We want the strain along [1-100] under uniaxial stress at which WMo7N8 (P-6m2) has a density of 10.26 g/cm³, give or take 0.01 g/cm³, and find it with PBEsol in the unnamed code. Only the settings -3, -2, -1 and 0 % are available for runs.

A first calculation at 0 % yields 10.21 g/cm³. As stretching a crystal usually lowers its density, and the result so far is too low, -2 % is tried next. It yields 10.32 g/cm³. A linear estimate from the last two runs gives about -0.9 %. The nearest setting we can use is -1 %, and it yields 10.26 g/cm³. That is within the tolerance, and the search is complete.